The aim is to find the pressure that brings the Fermi velocity of CuPt (R-3m) to 8.552 ×10⁵ m/s, to within 0.030 ×10⁵ m/s. Each run is a calculation with r2SCAN in the unnamed plane-wave code. Calculations are available only at 0, 5, 10, 15 and 20 GPa.

The search begins at 0 GPa, which gives 8.025 ×10⁵ m/s.

At the first setting, which lies at the edge of the range, the value was too low. The search continues on the only side left, with 5 GPa, and the result is 8.165 ×10⁵ m/s.

The last two runs, joined by a straight line, point to about 18.8 GPa. The nearest setting on offer is 20 GPa. It gives 8.535 ×10⁵ m/s.

The target is reached within the tolerance, and the search finishes here.